The question is at what biaxial strain in the (001) plane the volume per atom of ZrTiSi2Ge2 (C2) equals 16.1 Å³, give or take 0.1 Å³. Each run is a PBEsol calculation in VASP. Only a fixed set of settings can be run here: 0, +1, +2 and +3 %.

The first run, at 0 %, gives 15.9 Å³. We are too low at the moment. Since stretching a crystal usually gives it more volume, +2 % is the sensible next step. It comes out at 16.4 Å³. The last two runs, joined by a straight line, point to about +0.8 %. So the next run is at +1 %, the nearest setting available, and it gives 16.1 Å³. This meets the target, and we stop.

Below is a summary of the runs, in the sequence they were carried out.

| strain (%) | volume per atom (Å³) |
|---|---|
| 0 | 15.9 |
| 2 | 16.4 |
| 1 | 16.1 |